**Finding the biaxial strain in the (111) plane at which ZnO (rock salt) reaches a target minimum direct gap**

This section determines which biaxial strain in the (111) plane brings the minimum direct gap of ZnO (rock salt) to 1.92 eV within 0.02 eV, using TPSS in Quantum ESPRESSO. The crystal structures used in these calculations had previously been relaxed with PBE. Calculations are available only at -2, -1, 0, +1 and +2 %.

Beginning at +2 %, the calculation returns 1.73 eV. A value that is too low at the extreme setting of the range leaves only one direction open. The search continued with +1 % and obtained 1.91 eV. The result is close enough to 1.92 eV to lie within the tolerance, so the search stops here.